The strain normal to the plane of TiGeO4 (Cmmm) as a function of biaxial strain in the (100) plane: work so far

Using PET-MAD-S 1.6 in UPET, we search for the biaxial strain in the (100) plane that brings the strain normal to the plane of TiGeO4 (Cmmm) to 0.437 %, accepting any result within 0.080 %. The calculations can be done at -2, -1, +1 and +2 % and at no other settings.

A first run at +2 % yields -0.764 %. Our current value was too low. Physics helps here: a crystal that is stretched in a plane usually gets thinner across it. That fixes the side of the next setting, +1 %, and the run there gave -0.381 %.

A straight line through the last two runs reaches the target at about -1.1 %. The nearest setting available is -1 %, and it gives 0.411 %. That result falls inside the tolerance, and the search ends after three runs.

The following table gives every run from this report, listed in the order in which it was done.

| strain (%) | normal strain (%) |
|---|---|
| 2 | -0.764 |
| 1 | -0.381 |
| -1 | 0.411 |